We calculate the band gap of W2MoO9 (Cmmm) with PBE in VASP 6.6.1 at several values of the strain along [001] under uniaxial stress until it equals 0.298 eV within 0.004 eV. The available settings are -1.5, 0, +1.5 and +3 %, and no others.

A first run at 0 % yields 0.273 eV.

The value falls short of the target. A second run at -1.5 %, to find the direction, gives 0.299 eV.

-1.5 % meets the target with 0.299 eV. Total: two runs.